The question is at which biaxial strain in the (11-20) plane the mean nearest-neighbour distance of Zr3HfC3N (R3m) comes to 2.2918 Å to within 0.0010 Å. It is answered by calculations with PBEsol in Quantum ESPRESSO. The protocol allows calculations at -0.8, 0, +0.8 and +1.6 % and at no intermediate or further settings.

Run 1, at 0 %, gives 2.2876 Å. At this stage the result is too low, and stretching a crystal usually moves its atoms apart. Setting +1.6 % is therefore run next. It gives 2.2967 Å.

A straight line through the last two runs reaches the target at about +0.74 %. The nearest available setting is +0.8 %, which gives 2.2920 Å. The value is within the tolerance, which ends the search after three runs.